Adjustment of the volume per atom of Zr2Rh (I4/mcm) by variation of the biaxial strain in the (001) plane

It is to be determined at which biaxial strain in the (001) plane a volume per atom of 19.07 Å³ ± 0.02 Å³ is obtained for Zr2Rh (I4/mcm). PBEsol calculations are run in the unnamed plane-wave code for this. Only the settings -2.25, -1.5, -0.75 and 0 % can be used for the runs.

First, 0 % is tried. This gives 19.20 Å³.

Because stretching a crystal usually gives it more volume, a value that is too high indicates on which side the next setting should lie. The setting -1.5 % was taken and yielded 18.92 Å³.

The last two runs are joined by a straight line, which meets the target at about -0.70 %. The nearest setting, -0.75 %, gives 19.06 Å³.

19.06 Å³ at -0.75 % is within the tolerance, so the target is met.